The question is which of the 15 crystals that contain lead reaches a band gap of 2.106 eV within 0.100 eV. Each candidate gets its own calculation with HSE06 in VASP. The structures were relaxed with r2SCAN+rVV10 before these calculations.

For all candidates the mean atomic mass is known in advance.

| candidate | mean atomic mass (u) |
|---|---|
| PbS (P4/nmm) | 120 |
| Pb2TeSe (P2_1/m) | 155 |
| PbS (Cmcm) | 120 |
| ScPbPBr2 (P-6m2) | 89 |
| Pb4As2Te2S5 (R-3m) | 107 |
| PbIF (P4/nmm) | 118 |
| SrPbO2 (P4mm) | 82 |
| TaPb2BiO6 (Pmm2) | 90 |
| YPbPI2 (P-6m2) | 116 |
| CdPbSe2 (P-6m2) | 119 |
| CdPbTe2 (P-6m2) | 144 |
| SnPbF4 (P4/nmm) | 67 |
| LaPbPI2 (P-6m2) | 126 |
| PbS (P6_3mc) | 120 |
| PbO (P6_3mc) | 112 |

Earlier results for crystals that contain lead show that a higher mean atomic mass mostly goes with a smaller band gap. This guides the choice among the candidates.

CdPbTe2 goes first and gives 0.000 eV.

The result lies below the target. Next is Pb4As2Te2S5, with a lower mean atomic mass of 107 u. It gives 0.579 eV.

The result is below the target, so a crystal with a lower mean atomic mass comes next. This is SnPbF4, with 67 u. Its result is 4.250 eV.

A straight line through the last two results reaches the target at a mean atomic mass near 90 u. The closest candidate still left is TaPb2BiO6 (90 u), which gives 2.192 eV.

This is the crystal sought. The search took four runs.